For Mg2Pb (antifluorite), the share of Pb replaced by Ge is sought at which the Debye temperature equals 395 K within a tolerance of 8 K. The calculations are done with PET-OMAD-S in UPET 0.3.1. The settings for which runs can be made are limited to 0, 25, 50, 75 and 100 %. Values between or beyond these cannot be calculated.

Starting at 0 %, the calculation gives 241 K. The first run, at the extreme setting, gave a value that was too low, which leaves only one direction open. The run at 50 % comes next and yields 299 K. The last step went in the right direction but not far enough, so the next run is made further on, at 100 %. It gives 398 K. This lies within the tolerance of the target value, and no further runs are needed. An interpolation between the runs places the exact value of 395 K at about 98.5 %.